In this part I wanted to find out which of 11 crystals that contain manganese has a maximum zone-centre phonon frequency without LO shift of 193.7 cm⁻¹, within 3.0 cm⁻¹. I calculated the maximum zone-centre phonon frequency without LO shift for one candidate at a time with MACE-MPA-0 in MACE. For each candidate, the mean nearest-neighbour distance is known from earlier calculations, as shown in the following table.

| candidate | structure | mean nearest-neighbour distance (Å) |
|---|---|---|
| MnCoSb2As2 | Pm | 2.4508 |
| MnNi | CsCl type | 2.5409 |
| MnCdBi2 | P4/nmm | 3.0595 |
| Mn2ZnNi4Ge | C2/m | 2.5177 |
| Mn3Si | P6_3/mmc | 2.4695 |
| HfVMn2 | Heusler | 2.6104 |
| Mn3Cr3Bi2 | P-6m2 | 2.6758 |
| MnFeSi4 | I422 | 2.4294 |
| Mn3Fe3Sn2 | P-6m2 | 2.5444 |
| MnCrSe2 | Imm2 | 2.6682 |
| MnFeCo2Ni4 | Pmm2 | 2.4897 |

Earlier results for crystals that contain manganese show that those with a larger mean nearest-neighbour distance mostly have a lower maximum zone-centre phonon frequency without LO shift. I used this to guide my choice.

1. The search started with MnCoSb2As2, whose maximum zone-centre phonon frequency without LO shift turned out to be 254.2 cm⁻¹.
2. The value was too high. I therefore picked MnCrSe2, with a larger mean nearest-neighbour distance of 2.6682 Å, and got 191.0 cm⁻¹.

This crystal is the one I was looking for, so the search ended there.